Selecting among crystals that contain barium by band gap

Among 9 crystals that contain barium, the task is to find one with a band gap of 3.72 eV, within 0.10 eV. The band gap is calculated with PBE0 in PySCF 2.15.1, one candidate at a time. All calculations used structures that had been relaxed beforehand with PBE.

The known mean atomic mass of all candidates is listed below.

```
candidate          structure  mean atomic mass (u)
BaCu2PI                 I4mm                  84.5
BaZrO3      cubic perovskite                  55.3
BaTiO3      cubic perovskite                  46.6
BaCd2P2                P-3m1                  84.8
BaTiO3                  P4mm                  46.6
BaLiBi                 P-6m2                 117.8
BaLiP                  P-6m2                  58.4
BaLiAs                 P-6m2                  73.1
BaAg2SnSe4              I222                  98.5
```

The selection is guided by a trend seen in earlier results for crystals that contain barium: a higher mean atomic mass mostly comes with a smaller band gap.

First, BaCu2PI is calculated, giving 1.74 eV. That is too low. A candidate with a lower mean atomic mass is needed, so BaTiO3 (cubic perovskite) (46.6 u) comes next and gives 3.75 eV. With this result, the search for a crystal near 3.72 eV is complete.